Matching a wanted ionisation energy among films with (110) faces that contain oxygen

Among 11 films with (110) faces that contain oxygen, we look for one with an ionisation energy of 6.14 eV, within 0.20 eV. The ionisation energy is calculated with HSE06 in VASP for one candidate after another. Before these calculations, the structures were relaxed with a different method, PBEsol.

The band gap of each candidate is known from earlier calculations and is listed below.

| candidate | crystal structure | film | band gap (eV) |
|---|---|---|---|
| SiGeO4(110) | C222_1 | 15.0 Å | 5.9 |
| MoSnO4(110) | I4_1md | 4.7 Å | 3.8 |
| TiO2(110) | rutile | 13.0 Å | 3.6 |
| KTi2AlO6(110) | Amm2 | 6.4 Å | 1.5 |
| NiWO4(110) | P2/c | 7.1 Å | 3.4 |
| Ta2O5(110) | Cmmm | 11.1 Å | 3.9 |
| La2YCu3O6(110) | C2/m | 10.8 Å | 3.6 |
| Lu2Si2O7(110) | C2/m | 5.3 Å | 5.2 |
| HfTiO4(110) | I4_1md | 4.7 Å | 5.5 |
| SiO2(110) | – | 12 Å, O at the surface | 5.8 |
| Sc2Si2O7(110) | C2/m | 15.2 Å | 6.1 |

Among films with (110) faces that contain oxygen, a larger band gap has mostly gone together with a higher ionisation energy in earlier results, and this guides our choice. We begin with SiGeO4(110), for which the calculation gives 9.63 eV. The result is above the target. We therefore try KTi2AlO6(110), with a smaller band gap of 1.5 eV, and obtain 4.59 eV. A linear estimate from the last two results points to a band gap of about 2.9 eV. Of those left, NiWO4(110) is nearest at 3.4 eV. It gives 8.72 eV. After three runs, the search ends without a match. Taken together, the results so far and the rule that guided the search place the wanted crystal at a band gap between 1.5 eV and 3.4 eV, yet none of the untried candidates falls in that range. The closest result was that of KTi2AlO6(110), at 4.59 eV.